## Adjusting biaxial strain in the (0001) plane to reach a target volume per atom for InP (wurtzite)

Using PBE+D3(BJ) in SIESTA, I search for the biaxial strain in the (0001) plane that gives InP (wurtzite) a volume per atom of 26.45 Å³, with a tolerance of 0.08 Å³. In this workflow I am limited to the settings -2, -1, 0, +1 and +2 %.

I start at 0 %, which gives 26.04 Å³. At this point the result was too low. It is known that stretching a crystal usually gives it more volume, so the next run used +2 % and gave 26.80 Å³.

The straight line through the last two results crosses the target at about +1.1 %. At the nearest setting, +1 %, I get 26.41 Å³. The value is within the tolerance, which completes the search in three runs.

Below is the full list of runs described above, from first to last.

| strain (%) | volume per atom (Å³) |
|---|---|
| 0 | 26.04 |
| 2 | 26.80 |
| 1 | 26.41 |